# Finding a crystal with a given Debye temperature among crystals that contain thallium

Here the question is which of 12 crystals that contain thallium reaches a Debye temperature of 205 K, give or take 4 K. The Debye temperature is computed for one candidate at a time, with PET-MAD-S 1.6 in UPET. The following table collects the mean nearest-neighbour distance of the candidates, as obtained in earlier calculations.

| candidate | mean nearest-neighbour distance (Å) |
|---|---|
| NaTlF4 (R-3m) | 2.2261 |
| Tl5CuSe8 (P-42m) | 2.5864 |
| Tl3S3N (R3m) | 2.3178 |
| KTlBr2 (P-3m1) | 3.3184 |
| La2MgTlAg4 (P4/mmm) | 3.1119 |
| Lu2ScTl9 (P-3m1) | 3.2795 |
| KTlAs2F12 (P-1) | 1.8877 |
| CsTiTlCl6 (P3m1) | 2.5810 |
| TlCuSeS (P-4) | 2.4032 |
| TiZnTl2S4 (C2/m) | 2.5859 |
| CsTlCl2 (P-3m1) | 3.3086 |
| TlHgCl3 (cubic perovskite) | 2.8432 |

Earlier results for crystals that contain thallium show that those with a larger mean nearest-neighbour distance mostly have a lower Debye temperature, and we use this to guide the choice.

Tl5CuSe8 is the first candidate. Its result is 157 K.

Because the last result is too low, the next choice is NaTlF4, a crystal with a smaller mean nearest-neighbour distance (2.2261 Å). It gives 277 K.

We next take TlCuSeS, whose mean nearest-neighbour distance of 2.4032 Å is closest to the linear estimate of 2.4423 Å from the last two results. It gives 206 K.

That is within the tolerance, so the search ends with this crystal.